Among 9 single layers, the one with an in-plane Young's modulus of 143.1 N/m, within 5.0 N/m, is sought. Candidates are calculated one after another with revPBE+D3(BJ), using CP2K. Values of mean nearest-neighbour distance from earlier calculations are available for all candidates and are given below.

```
candidate  mean nearest-neighbour distance (Å)
BN                                      1.4473
BSb                                     2.1479
Bi2Te3                                  3.0891
Bi2S3                                   2.7815
BAs                                     1.9478
Bi2Se3                                  2.8975
InSe                                    2.6800
InTe                                    2.8350
BP                                      1.8435
```

Earlier results for single layers show that a larger mean nearest-neighbour distance mostly goes with a lower in-plane Young's modulus. This tendency guided the choice of candidates. For the first candidate, Bi2S3, the in-plane Young's modulus comes out as 69.5 N/m. This result is too low, so a crystal with a smaller mean nearest-neighbour distance is taken next: BSb, with 2.1479 Å. It gives 90.5 N/m. Since the result is too low, BP is chosen next for its smaller mean nearest-neighbour distance of 1.8435 Å. Its calculated value is 140.1 N/m. Its value lies within the tolerance, and it is thus the crystal sought.